Aim: the biaxial strain in the (110) plane that brings the volume per atom of SnPb3S4 (P4/mmm) to 26.883 Å³, within 0.060 Å³. Method: PET-OMat-S in UPET. The set of settings I can compute is fixed to 0, +0.8, +1.6 and +2.4 %, and no other setting can be checked.

The first run, at 0 %, gives 26.542 Å³. The result so far is too low. Since stretching a crystal usually gives it more volume, I move to +0.8 %, which gives 26.913 Å³.

That meets the target of 26.883 Å³ within the tolerance, and the search ends after two runs. Interpolating the results, exactly 26.883 Å³ corresponds to about +0.735 %.